I search for the biaxial strain in its plane that brings the minimum optical phonon frequency of TaS2 (single layer) to 217.9 cm⁻¹ ± 0.7 cm⁻¹, calculating with PBEsol in Quantum ESPRESSO 7.5. The settings I can compute are limited to -1.6, -0.8, 0, +0.8 and +1.6 %.

Starting at −1.6 %, I get 232.3 cm⁻¹. My first run used the setting at one end of the range, and its result came out too high. That leaves only settings on one side, so I ran 0 % next, which gives 226.0 cm⁻¹. Drawing a straight line through the last two results puts the target near +2.06 %. At +1.6 %, the nearest setting, I obtain 217.9 cm⁻¹. The value is close enough to 217.9 cm⁻¹, so I end the search after three runs.